Finding the biaxial strain in the (110) plane that gives LaCuSeO (P4/nmm) a chosen in-plane stress

Using PBE in VASP, we look for the biaxial strain in the (110) plane that brings the in-plane stress of LaCuSeO (P4/nmm) to 1.053 GPa, within 0.200 GPa. The runs can only be made at the following settings: -2, -1, +1 and +2 %.

At +2 %, the first run gives a value of 2.290 GPa.

At this point the value is too high. It is known that more stretching needs more tensile stress, so the search moves to +1 %. The result there is 1.190 GPa. That is close enough to 1.053 GPa, and no further runs are needed.